The question here is at which biaxial strain in the (001) plane the band gap of AlGa2P3 (I-4m2) reaches 1.45 eV, within 0.01 eV. We answer it with PBE calculations in ABINIT. The settings available for a run are -2.4, -1.6, -0.8 and 0 %, and nothing in between.

At 0 %, the first calculation comes out at 1.68 eV. With the first run at the end of the range already too high, every remaining candidate lies on one side. The workflow picks −1.6 % and obtains 1.53 eV. The last two results, joined by a straight line, point to about −2.45 %. Running at the nearest available setting, −2.4 %, gives 1.45 eV. That meets the target: at −2.4 %, the value is 1.45 eV. The search took three runs.